# Strain along [0001] under uniaxial stress needed for TaWMoP3 (P3m1) to reach a target mean nearest-neighbour distance

The objective was a mean nearest-neighbour distance of 2.498 Å (tolerance 0.001 Å) for TaWMoP3 (P3m1), adjusted through the strain along [0001] under uniaxial stress. Runs were done in UPET with PET-MAD-S 1.6. Runs were possible only at 0, +1.5, +3 and +4.5 %.

Run one was done at 0 % and gave 2.471 Å. Because stretching a crystal usually moves its atoms apart, and because the value so far was too low, the search continued with +3 %. This run gave 2.488 Å. By linear estimate from the two latest runs, the target lay near +4.8 %. The next run used +4.5 % and gave 2.497 Å. The result met the target of 2.498 Å within the tolerance, so no further runs were made.